**The minimum direct gap of crystals that contain boron and a search for a target value**

The task: among 11 crystals that contain boron, find one whose minimum direct gap is 4.2 eV, within 0.3 eV. We run rSCAN in VASP for one crystal at a time.

We already know the mean nearest-neighbour distance of each candidate from earlier calculations:

```
candidate  structure  mean nearest-neighbour distance (Å)
AlBN2          P-4m2                               1.6924
AlB3N4         P-43m                               1.6357
B2AsN          P-4m2                               1.7807
Sc2InBN4       I-4m2                               1.8601
ScB3N4         P-43m                               1.6919
Sc3Al2BN6       P3m1                               1.8660
AlBN2             Cm                               1.6605
B2SbAs           R3m                               2.1301
LiBF4          P-43m                               1.4905
GaB3P4         P-43m                               2.0475
BN          wurtzite                               1.5587
```

Earlier results give us a rule of thumb for crystals that contain boron. When the mean nearest-neighbour distance is larger, the minimum direct gap is mostly smaller. This guides which candidate we try. Our first calculation is for B2AsN. It gives 0.2 eV. That is too low. So next we pick a crystal with a smaller mean nearest-neighbour distance: LiBF4, at 1.4905 Å. It gives 10.4 eV. The linear estimate from the last two results is a mean nearest-neighbour distance of about 1.6669 Å. AlBN2 (Cm), at 1.6605 Å, is the nearest one left. Its result is 5.1 eV. A straight line through the last two results puts the target at a mean nearest-neighbour distance of about 1.6894 Å. Of the crystals left, ScB3N4 comes nearest, at 1.6919 Å. It gives 4.0 eV. ScB3N4 gives 4.0 eV. That meets the target of 4.2 eV. It took four runs.